## Screening crystals that contain zinc by net spin moment per atom

Among 12 crystals that contain zinc, one with a net spin moment per atom of 0.71 μB is sought, within 0.07 μB. The candidates are calculated one by one with r2SCAN in VASP 6.6.1. Each candidate has a known density of states near the Fermi level from previous calculations. The table shows these values.

```
candidate    structure  DOS within 0.2 eV of the Fermi level (states/eV per atom)
MnZn         CsCl type                                                      0.483
MnZn2           P4/mmm                                                      0.484
ZnCuO2           I-42d                                                      0.479
Ba2ZnOsO6        Fm-3m                                                      0.460
Zn4CuO5          I-4m2                                                      0.215
Zn2CdCuO4         P3m1                                                      0.192
ZnFe6Si           R-3m                                                      0.881
NdZn2Si2        I4/mmm                                                      0.824
Zn3Cu2O5          Imm2                                                      0.345
Rb2ZnCuCl6       P-3m1                                                      0.440
Zn2FeSi        Heusler                                                      0.574
V3Zn        Cu3Au type                                                      0.796
```

For crystals that contain zinc, earlier data link density of states near the Fermi level and net spin moment per atom. A higher density of states near the Fermi level mostly comes with a larger net spin moment per atom. The search follows this link.

First, Rb2ZnCuCl6 is calculated. It gives 0.10 μB. The last result is too low. A higher density of states near the Fermi level should help, so Zn2FeSi (0.574 states/eV per atom) is calculated. It gives 0.54 μB. The value is too low. The next crystal, V3Zn, has a higher density of states near the Fermi level of 0.796 states/eV per atom. The result is 0.41 μB. The result for V3Zn moved away from the target, against the rule of thumb. So the density of states near the Fermi level is not all that counts. The search goes on. Since the value is below the target, a crystal with a higher density of states near the Fermi level is chosen next. This is ZnFe6Si (0.881 states/eV per atom), which gives 1.84 μB. From a straight line through the last two results, the density of states near the Fermi level should be about 0.814 states/eV per atom. NdZn2Si2, with 0.824 states/eV per atom, is the nearest one left. It gives 0.70 μB. The search is complete after five runs. This crystal meets the target.